The question here is at which thickness of a film with (110) faces the electron affinity of CdS (zinc blende) reaches 4.51 eV, within 0.02 eV. We answer it with PBEsol calculations in VASP 6.6.1. The available settings are limited to 6.2, 8.2, 10.3 and 12.4 Å.

Starting at 10.3 Å, the result is 4.40 eV. The result falls short of the target, but one point alone gives no direction. A second run at 8.2 Å yields 4.33 eV. Since the value moved away from the target, we go the other way to 12.4 Å, which gives 4.51 eV. That is within the tolerance, so the search ends here.